### Worked example: choosing from crystals that contain mercury by maximum zone-centre phonon frequency without LO shift

Which of 13 crystals that contain mercury has a maximum zone-centre phonon frequency without LO shift of 283.88 cm⁻¹, to within 10.00 cm⁻¹? The maximum zone-centre phonon frequency without LO shift is calculated with LDA in SIESTA 5.4.2, one candidate at a time.

We begin with the volume per atom of each candidate, known from previous calculations and set out below.

```
candidate     structure  volume per atom (Å³)
MgHgS2              R3m                 23.52
Cu2HgGeS4         I-42m                 19.24
AgHgN             P-6m2                 17.76
Hg5SeS4           I-4m2                 25.51
MnHgTeSe           P3m1                 27.72
HgCdTe2            P3m1                 33.51
MgHgTeSe           Pmm2                 30.30
MgHgS2           P6_3mc                 23.77
ZnHgTeSe           Pmm2                 28.21
Al2HgS4          spinel                 19.04
Ag2HgSiTe4        I-42m                 29.48
Cd4HgSe5           Imm2                 27.04
Zn4Hg2Te3Se3       P3m1                 26.19
```

Previous results for crystals that contain mercury suggest that a larger volume per atom generally accompanies a lower maximum zone-centre phonon frequency without LO shift. The choice of candidate is guided by this.

Take MgHgS2 (R3m) first. Its calculated maximum zone-centre phonon frequency without LO shift is 349.60 cm⁻¹.

The result is above the target. The next candidate should have a larger volume per atom, and Zn4Hg2Te3Se3, at 26.19 Å³, gives 258.36 cm⁻¹.

A linear estimate from the last two results points to a volume per atom of roughly 25.44 Å³. Among those not yet tried, Hg5SeS4 lies nearest with 25.51 Å³, and we obtain 289.68 cm⁻¹.

With this result we have found the crystal sought, and the search ends.